Finding the thickness of a film with (0001) faces that gives SiO2 (P3_221) a chosen band gap

What thickness of a film with (0001) faces brings the band gap of SiO2 (P3_221) to 4.32 eV? We accept anything within 0.01 eV and find it with r2SCAN calculations in VASP 6.6.1. Keep in mind that runs are possible only at 5.5, 7.3, 9.1 and 10.9 Å, and at no other setting.

First we try 9.1 Å. The result is 4.41 eV. The value is above the target, and one point doesn't show us the direction. A second run at 10.9 Å gives 4.45 eV.

Wrong direction. We turn around and try 5.5 Å, which gives 4.22 eV. Now the target is bracketed by 5.5 Å and 9.1 Å. The next run is at 7.3 Å, in between, and it gives 4.32 eV. Close enough, so no further runs are needed.